Finding the biaxial strain in the (0001) plane that gives Al6CoPt3 (P3m1) a set density

The task: find the biaxial strain in the (0001) plane that gives Al6CoPt3 (P3m1) a density of 8.40 g/cm³, within 0.01 g/cm³. We calculate with EAM in LAMMPS. Only a fixed set of settings is available: 0, +0.8, +1.6 and +2.4 %.

We begin with +1.6 %. This gives 8.26 g/cm³.

Physics points the way here: stretching a crystal usually lowers its density. With the value too low, we pick 0 %. The result is 8.39 g/cm³. We are within the tolerance now, and the search stops after two runs.